Using PBEsol in GPAW 26.7.0, we calculate the ionisation energy of 13 films that contain phosphorus one after another until one reaches 5.796 eV within 0.050 eV.

Earlier calculations report the mean nearest-neighbour distance of all candidates, and the table below summarises these values.

```
candidate,crystal structure,film,mean nearest-neighbour distance (Å)
In3Sb2P(10-10),–,"12 Å, P at the surface",2.67
GeSnPCl(11-20),R3m,3.9 Å,2.53
Al5As4P(100),Imm2,8.0 Å,2.40
NaLi5P2(11-20),P3m1,4.3 Å,2.47
Al3As2P(11-20),P3m1,4.0 Å,2.35
AlPO4(100),I-4,10.1 Å,1.58
AlIn2P2N(11-20),P3m1,5.8 Å,2.23
Zn3AsP5(001),–,"14 Å, As at the surface",2.24
MgZnPI(11-20),P3m1,4.3 Å,2.37
ZnGeP2(110),I-42d,3.8 Å,2.26
Al6SbAs2P3(100),C2,18.0 Å,2.41
InP(110),zinc blende,6.2 Å,2.53
Al7As5P2(110),–,"14 Å, P at the surface",2.41
```

The choice follows a trend from earlier results for films that contain phosphorus: those with a larger mean nearest-neighbour distance mostly show a lower ionisation energy.

1. For Al7As5P2(110), the first candidate, we obtain an ionisation energy of 5.407 eV.
2. Being below the target, this points to a crystal with a smaller mean nearest-neighbour distance, and MgZnPI(11-20), at 2.37 Å, yields 5.601 eV.
3. This is too low, so we turn to a crystal with a smaller mean nearest-neighbour distance: Al3As2P(11-20), with 2.35 Å, gives 5.785 eV.

This crystal meets the requirement, and no further candidates need checking.